### Control of band gap in ZnSiN2 (R-3m) by biaxial strain in the (0001) plane

The task is to find the biaxial strain in the (0001) plane at which ZnSiN2 (R-3m) has a band gap of 2.12 eV, to within 0.02 eV. Calculations with PBEsol, run in VASP 6.6.1, are used for this. The admissible settings are -1.6, -0.8, 0, +0.8 and +1.6 %, and no values between them are computed.

We begin at -0.8 %, which yields 2.34 eV. This is too high. One run does not show which direction to take, so a second run is made at +0.8 %, giving 2.11 eV. The target is reached within the tolerance after two runs, and the search ends here.